My goal was to find, among 10 films with (010) faces, one whose minimum direct gap comes to 2.284 eV within 0.050 eV. I ran r2SCAN calculations in the unnamed plane-wave code for one candidate at a time. For each candidate, the mean nearest-neighbour distance is known from calculations done before:

```
candidate,crystal structure,film,mean nearest-neighbour distance (Å)
Ba3P4(010),Fdd2,18.3 Å,2.6498
HfSiO4(010),Cmmm,6.5 Å,1.8153
SiGeO4(010),P2_1/c,4.4 Å,1.7316
In3BiS6(010),P2_1/m,3.9 Å,2.4499
ScAlIn2N4(010),Cm,6.8 Å,1.9544
TiZnO3(010),Pna2_1,10.2 Å,1.8833
ZrTi3O8(010),Cmmm,9.8 Å,1.9114
AlGaIn2P4(010),Cm,4.0 Å,2.3441
TaVO5(010),P2_1/m,5.6 Å,1.7598
Al2SiGeO7(010),Cm,3.9 Å,1.7452
```

Among films with (010) faces, a larger mean nearest-neighbour distance has mostly gone with a smaller minimum direct gap in earlier results. I let that steer which candidate to try. I started with AlGaIn2P4(010), whose minimum direct gap came out at 2.467 eV. The result exceeded the target, and a candidate with a larger mean nearest-neighbour distance was chosen, In3BiS6(010) at 2.4499 Å. This gave 2.274 eV. That makes this the crystal I was after, matching 2.284 eV closely enough.